We search 9 crystals of space group P2/m for an effective hole mass of 0.44 mₑ. The tolerance is 0.02 mₑ. Candidates are calculated one at a time with r2SCAN+D3(BJ) in the unnamed code.

The following table lists the minimum direct gap of the candidates. All values come from earlier calculations.

```
candidate  minimum direct gap (eV)
ZrHf2TiS8                      0.8
Bi4Te3S3                       0.5
Sb4Se3S3                       0.3
SiGeSn2O8                      2.4
BiSbTe3                        0.5
NaScZn4N4                      1.3
YSc2InN4                       1.2
HfPtS4                         1.2
Bi4Te4SeS                      0.6
```

Among crystals of space group P2/m, a larger minimum direct gap mostly goes with a larger effective hole mass. Earlier results show this. It guides which candidate to try next.

The search begins with HfPtS4, which gives 0.68 mₑ.

The result is too high. ZrHf2TiS8 has a smaller minimum direct gap, namely 0.8 eV. It comes out at 0.74 mₑ.

This goes against the rule of thumb: ZrHf2TiS8 lies further from the target. The minimum direct gap alone does not decide the outcome. We go on. We are above the target. We pick a crystal with a smaller minimum direct gap. That is Sb4Se3S3, with 0.3 eV, and it gives 0.45 mₑ.

The target was 0.44 mₑ. This crystal meets it, so the search stops here.